Biaxial strain in the (100) plane as a handle on the mean nearest-neighbour distance of SrEuTi2O6 (I-42m)

Here's the question: at which biaxial strain in the (100) plane does the mean nearest-neighbour distance of SrEuTi2O6 (I-42m) reach 2.061 Å, to within 0.001 Å? We answer it with PBEsol calculations in VASP 6.6.1. The runs available to us cover -1, 0, +1 and +2 %, and nothing in between.

We start at 0 % and get 2.073 Å. Here is the reasoning. The value is too high, and stretching a crystal usually moves its atoms apart. Following that, we pick −1 % and get 2.061 Å. That is within the tolerance, so we stop.